WSeS (single layer): biaxial strain in its plane for a specified minimum direct gap

At which biaxial strain in its plane does WSeS (single layer) have a minimum direct gap of 1.58 eV, within 0.02 eV? This is determined with WC calculations in FLEUR. Geometries come from an earlier relaxation with PBE. Permitted settings for the runs are -1, 0, +1 and +2 %. Intermediate values are not available.

At 0 %, the result is 1.70 eV. This is too high, and one run does not show which direction lowers it. A second run at +2 % gives 1.46 eV. The last two runs, joined by a straight line, meet the target at roughly +1.0 %. The next run is at +1 %: 1.58 eV. With this result inside the tolerance, the search ends. It took three runs.